The volume per atom of AlNi (CsCl type) should come to 11.407 Å³, give or take 0.020 Å³. We vary the pressure and compute the volume per atom with r2SCAN in VASP. Calculations exist for 0, 2.5, 5 and 7.5 GPa and for no other settings.

At 7.5 GPa, the first run gives 11.272 Å³. So far the result is too low. We know that pressure lowers the volume per atom. This points to 5 GPa, which gives 11.409 Å³. That matches 11.407 Å³ within the tolerance, and the search is done.